I search 15 crystals of space group R3c for a minimum optical phonon frequency of 159 cm⁻¹, allowing 4 cm⁻¹. One candidate at a time, I compute the minimum optical phonon frequency with MACE-MPA-0 in MACE. Below is the mean atomic mass of every candidate, known before the search.

```
candidate  mean atomic mass (u)
CuSnO3                     46.1
YInO3                      50.3
MnGeO3                     35.1
CrInO3                     43.0
AlBiSe3                    94.6
AlInO3                     38.0
YScO3                      36.4
ZrMnO3                     38.8
RuBiO3                     71.6
BiFeO3                     62.6
CrBiO3                     61.8
CdSnO3                     55.8
LiTaO3                     47.2
LiNbS3                     39.2
ScInO3                     41.6
```

In earlier results for crystals of space group R3c, the minimum optical phonon frequency is mostly lower when the mean atomic mass is higher. This tells me which candidate to try.

My first choice is CrInO3, which gives 139 cm⁻¹.

To bring the value up I need a lower mean atomic mass, so I calculate YScO3 (36.4 u) and find 160 cm⁻¹.

This is the crystal I was looking for, found after two runs.